For Cd2TeSe (R-3m), the aim was to find the strain along [0001] under uniaxial stress at which the density reaches 7.308 g/cm³, to within 0.004 g/cm³. The calculations were made with PET-OMAD-S in UPET 0.3.1. Only the settings -1.2, 0, +1.2 and +2.4 % can be run, and no values in between.

I began at +1.2 %, which gave 7.246 g/cm³.

With the result too low, I relied on the fact that stretching a crystal usually lowers its density. That points towards 0 %, which gave 7.277 g/cm³.

A linear estimate based on the last two runs gives about -1.2 %, so I took the nearest available setting, -1.2 %. It gave 7.306 g/cm³.

With this result the target is met within the tolerance, after three runs.